### Identification of a crystal with a specified elastic constant C33 among crystals that contain hafnium

Among 11 crystals that contain hafnium, a crystal is sought whose elastic constant C33 is 272 GPa, to within 20 GPa. For this purpose the elastic constant C33 is calculated candidate by candidate with PET-OMAD-S using UPET 0.3.1. From earlier calculations, the formation energy is known for each of the candidates. The table below gives these values.

```
candidate   structure  formation energy (eV/atom)
ZrHfNb2N4       P-6m2                     -1.6277
Hf2NbC2N         P3m1                     -1.1906
Hf2Au          I4/mmm                     -0.4512
Hf3Pt4         I4/mmm                     -0.9511
Hf4CN           I-4m2                     -1.0346
Hf2NbC2N         I4mm                     -1.2337
HfZnCu2Se4        I-4                     -0.5784
ZrHf3N4        P4/mmm                     -1.9473
HfTaMo2        P4/mmm                     -0.0687
LuMg6Hf         P-6m2                      0.0811
ZrHfN2           R-3m                     -1.9679
```

Among crystals that contain hafnium, earlier results indicate that the elastic constant C33 is mostly lower where the formation energy is higher. The candidates are selected with this in mind.

The first candidate is ZrHfNb2N4, for which an elastic constant C33 of 456 GPa is obtained. This result is too high, so a crystal with a higher formation energy is taken next: Hf4CN, with a formation energy of -1.0346 eV/atom. It gives 255 GPa. Since this value lies within the tolerance, the crystal is identified as the one that was sought, two runs having been made in all.